**Screening films that contain aluminium by band gap**

Among 12 films that contain aluminium, which one reaches a band gap of 2.99 eV within 0.08 eV? The band gap is calculated for a single candidate at a time, using r2SCAN in the unnamed plane-wave code. The following table summarises what earlier calculations tell us about the mean nearest-neighbour distance of each candidate.

```
candidate	crystal structure	film	mean nearest-neighbour distance (Å)
AlGa2As3(100)	Imm2	6.0 Å	2.44
Sc4AlN5(010)	Immm	6.6 Å	2.15
Al2Co(001)	I4/mmm	12.4 Å	2.47
Al2CoRu(110)	Heusler	8.3 Å	2.49
Al2In2S5O(100)	C2	18.1 Å	2.23
Al4Ni5Cu(110)	P4/mmm	6.1 Å	2.40
Sc3Al2N5(100)	C2/m	13.9 Å	2.03
Al3NiRu(110)	I4mm	4.3 Å	2.45
AlInP2(11-20)	R3m	8.0 Å	2.40
Al3In2P5(100)	Imm2	8.0 Å	2.37
Al4Cu3(100)	C2/m	17.4 Å	2.56
AlBiO3(11-20)	R-3	10.1 Å	1.91
```

Among films that contain aluminium, a larger mean nearest-neighbour distance has mostly gone together with a smaller band gap in earlier results. This helps us decide which candidate to try. Starting with Sc4AlN5(010), we get 0.86 eV. Since this falls short, the next candidate should have a smaller mean nearest-neighbour distance. We take AlBiO3(11-20), with 1.91 Å, and get 3.03 eV. So this is the crystal in question, and no further candidates need to be checked.